Finding the biaxial strain in the (0001) plane that gives Ta4WC5 (R-3m) its target volume per atom

The question for Ta4WC5 (R-3m) is at which biaxial strain in the (0001) plane its volume per atom reaches 11.136 Å³, within 0.020 Å³. We answer it with MACE-MPA-0 calculations in MACE. The settings available for runs are -1.5, -0.75, 0, +0.75 and +1.5 %, and only those.

Starting point: +1.5 %, which gives 11.220 Å³. So far the result is too high. We know that stretching a crystal usually gives it more volume, so that points to 0 % as the next setting. It gives 11.041 Å³. A linear estimate from the last two points puts the target near +0.80 %, so we run the closest setting, +0.75 %, and get 11.130 Å³. That is inside the tolerance, so the search stops here after three runs.